Using GPAW with r2SCAN, we determined which biaxial strain in the (001) plane brings the mean nearest-neighbour distance of B2PN (P-4m2) to 1.737 Å, allowing a deviation of 0.001 Å. Runs are available at -1.5, -1, -0.5 and 0 % and at no other settings.

The initial setting of 0 % results in 1.752 Å. The current value is too high. As stretching a crystal usually moves its atoms apart, the appropriate next setting is -1 %, and this yields 1.742 Å. A linear estimate based on the last two points places the target near -1.50 %. We therefore ran at -1.5 %, the closest setting available, and obtained 1.737 Å. This lies within the tolerance, and the search ends here.